For CsPbBr2Cl (P4/mmm), the aim was to find the biaxial strain in the (110) plane at which the strain normal to the plane reaches 2.1 %, to within 0.2 %. The calculations were made with LDA in the unnamed plane-wave code. The calculations can only be carried out at -2, -1, +1 and +2 %, so the answer is limited to these settings.

I began at −1 %, which gave 1.0 %. It is known that a crystal that is stretched in a plane usually gets thinner across it. As the value was too low, the next run used −2 %, and the result was 2.1 %. With this result the target is met within the tolerance, after two runs.